**Matching a required Young's modulus within crystals that contain platinum**

Among 14 crystals that contain platinum, one with a Young's modulus of 50.16 GPa, within 5.00 GPa, is sought. Calculations use SevenNet-0 in SevenNet 0.13.0, one candidate per run.

Candidate volumes per atom from earlier calculations are tabulated below.

| candidate | structure | volume per atom (Å³) |
|---|---|---|
| Mn2PdPt | Pmmm | 15.2 |
| CoPdPt | P3m1 | 14.1 |
| CoNi2PtSi8 | Cm | 13.9 |
| Co2NiPdPt2 | C2/m | 13.4 |
| NiCu7Ag2Pt2 | Pmmm | 13.3 |
| FeCoPt | Imm2 | 12.9 |
| YPtBi | P4_2/mmc | 26.2 |
| MnFe2Pt | P3m1 | 12.9 |
| Al2Pt8Te | P4/mmm | 16.7 |
| Co3Cu4Pt | P3m1 | 12.2 |
| MnFe2Ni2Pt3 | Pmm2 | 13.3 |
| NiPt3Si4 | P2_1/m | 14.6 |
| PtRuO4 | Cmmm | 11.1 |
| Sc2PdPtBi2 | R3m | 23.2 |

For crystals that contain platinum, earlier results show that those with a larger volume per atom mostly have a lower Young's modulus. The next candidate is chosen on this basis.

The first candidate is Mn2PdPt, with a Young's modulus of 107.38 GPa. To bring the value down, a crystal with a larger volume per atom is taken: Sc2PdPtBi2, at 23.2 Å³. Its result is 51.65 GPa. The target of 50.16 GPa is met by this crystal, and the search stops here.